This memo records a search for the pressure at which FeS2 (Pnnm) reaches a band gap of 1.006 eV, give or take 0.010 eV. All runs use PBEsol in SIESTA 5.4.2. Only the following settings can be run: 0, 5, 10 and 15 GPa.

The first run, at 0 GPa, gives 0.857 eV.

I began at one end of the available settings. The value was too low, so the only settings left to try were on one side, and I continued with 10 GPa. It gave 0.979 eV.

Closer, but still short of the target. Going further, to 15 GPa, gives 1.035 eV.

I found no setting that works. 10 GPa and 15 GPa are adjacent settings whose results bracket 1.006 eV, yet both miss it by more than the tolerance. The nearer one is 10 GPa, at 0.979 eV. Linear interpolation puts the target at roughly 12.4 GPa.